At what biaxial strain in the (0001) plane does the volume per atom of GeSiC2 (R3m) reach 11.898 Å³, to within 0.030 Å³? We answer this with calculations using PBEsol in VASP. In this exercise the calculations can be carried out only at the settings 0, +0.8, +1.6 and +2.4 %, so the answer must be chosen from among these values.

We begin at 0 % and obtain 11.555 Å³. At this stage the value is too low. It is known that stretching a crystal usually gives it more volume, and so the setting +0.8 % should bring the value closer to the target. The run gives 11.724 Å³. The straight line through the two latest runs meets the target at about +1.62 %. Taking the nearest available setting, +1.6 %, we find 11.895 Å³. This falls within the tolerance, and with it the search ends after three runs in all.